For SrHfAl2O6 (R32), the pressure is varied until the lattice parameter c comes to 12.67 Å within 0.02 Å, with each run calculated by SevenNet-l3i5 in SevenNet. We can run the calculations at 0, 4, 8 and 16 GPa, and at no other settings.

At 0 GPa, the first result is 12.82 Å.

The value so far is too high. Because pressure usually shortens the lattice parameters, the next run uses 8 GPa, which gives 12.56 Å.

Following a linear estimate from the last two results, the target lies near 4.6 GPa, so the next run is at 4 GPa. It gives 12.68 Å.

This lies within the tolerance, so the search ends here.